For AlGa2As2P (I-4m2), we look for the biaxial strain in the (100) plane at which the minimum direct gap equals 2.04 eV within a tolerance of 0.02 eV. The answer is found by running G0W0@PBE calculations in VASP at several settings. The calculations start from crystal structures that had previously been relaxed with PBEsol. Because runs are possible only at -3.6, -2.4, -1.2 and 0 %, any setting outside this list lies beyond what the data set can address.

The search begins at 0 %, where the result is 2.10 eV.

The search began at one end of the settings, where the result turned out too high. Only one direction was left open after that, and the following run, at -2.4 %, gave 1.80 eV.

Since the target falls between the values obtained at -2.4 % and 0 %, a run is made at -1.2 %, which lies between those settings. It gives 2.05 eV.

With 2.05 eV at -1.2 %, the target is met, after three runs in total.